# Finding the biaxial strain in the (0001) plane that sets the maximum zone-centre phonon frequency without LO shift of AlN (wurtzite)

For AlN (wurtzite), the biaxial strain in the (0001) plane is varied until the maximum zone-centre phonon frequency without LO shift lies within 1 cm⁻¹ of 688 cm⁻¹. The maximum zone-centre phonon frequency without LO shift at each setting is calculated with PBEsol in the unnamed code. Runs are available only at 0, +1.2, +2.4 and +3.6 %.

The first run, at 0 %, gives 712 cm⁻¹. The first result, obtained at the outermost setting, exceeds the target. All remaining settings therefore lie in one direction, and the next run, with +1.2 %, gives 703 cm⁻¹. A linear estimate from the last two runs puts the target near +3.2 %. The closest setting available is +3.6 %, and it yields 688 cm⁻¹. This meets the target of 688 cm⁻¹ within the allowed deviation. No further runs are needed.